We sought the pressure at which the minimum direct gap of In4SiO8 (C2/m) reaches 1.452 eV, within 0.005 eV, using PBEsol calculations in VASP. Runs can be carried out only at 0, 4, 8, 12 and 16 GPa, with no intermediate settings.

At 16 GPa, the initial run returns 1.638 eV. With the first run placed at one end of the range of settings and its result too high, all remaining candidates lie on a single side. Among them, 12 GPa comes next, and it gives 1.501 eV. This moves toward the target without reaching it, and the next run, further on at 4 GPa, yields 1.455 eV. Since this is within the tolerance, the search is complete after three runs.

The following table gathers the complete set of runs from the preceding discussion, ordered as they were made.

```
pressure (GPa)	minimum direct gap (eV)
16	1.638
12	1.501
4	1.455
```